We want the shear strain between [001] and [110] at which the band gap of Si (diamond) reaches 0.56 eV, within 0.01 eV, and we find it with optB88-vdW calculations in SIESTA. The runs are limited to 0, +1.5, +3 and +4.5 %, and nothing in between.

We start at 0 % and get 0.72 eV. Starting at an end of the range, we get a value that is too high. That leaves one direction to search in. +3 % comes next and gives 0.56 eV. That falls inside the tolerance around the target, and we are done after two runs.